# Controlling the density of Ga2In2Se3S (P3m1) with the biaxial strain in the (0001) plane

Runs with PBE+D3(BJ) in VASP were used to locate the biaxial strain in the (0001) plane at which the density of Ga2In2Se3S (P3m1) equals 5.02 g/cm³ to within 0.01 g/cm³. Only -2, -1, 0, +1 and +2 % are available as settings for the runs.

At 0 %, the first calculation gives 5.09 g/cm³. So far the value is too high. The next setting follows from the fact that stretching a crystal usually lowers its density, which points to +1 %. Its result is 5.02 g/cm³. That meets the target within the tolerance, and the search ends there.